Below, the pressure is varied for Ti3CrCN3 (Cm) until its density lies within 0.006 g/cm³ of 5.734 g/cm³. The calculations were done in the unnamed plane-wave code with PBEsol. Calculations are available only at the following settings: 0, 1.5, 3, 4.5 and 6 GPa.

The first run, at 0 GPa, gives 5.649 g/cm³. The value so far is too low. Since pressure raises the density, the next run moves to 1.5 GPa, which gives 5.678 g/cm³.

Drawing a straight line through the last two results, we expect the target at about 4.4 GPa. The run at 4.5 GPa, the nearest setting we can use, gives 5.735 g/cm³. The result lies within the tolerance, and no further runs are needed.